The goal is the biaxial strain in the (11-20) plane at which ScGaN2 (P3m1) has a mean nearest-neighbour distance of 2.0129 Å, to within 0.0010 Å. Runs use PBE in VASP. Runs are only possible at the settings 0, +1, +2 and +3 %.

The first run, at 0 %, gives 2.0067 Å.

The current result is too low, and stretching a crystal usually moves its atoms apart. The search therefore moves to +1 % and obtains 2.0128 Å. The result lies within the tolerance, and the search ends after two runs.